For GaBP2 (P3m1), a minimum direct gap of 1.38 eV is wanted, within 0.01 eV. The strain along [0001] under uniaxial stress that gives it is found from SCAN calculations in GPAW 26.7.0. Calculations can be carried out at -2, -1, 0, +1 and +2 %, and at no other settings.

The first run is made at 0 %. It gives 1.32 eV. Too low a value is obtained. One run does not show the direction. A second run is therefore made at +1 %, with 1.38 eV. The result is close enough to 1.38 eV, and the search is complete.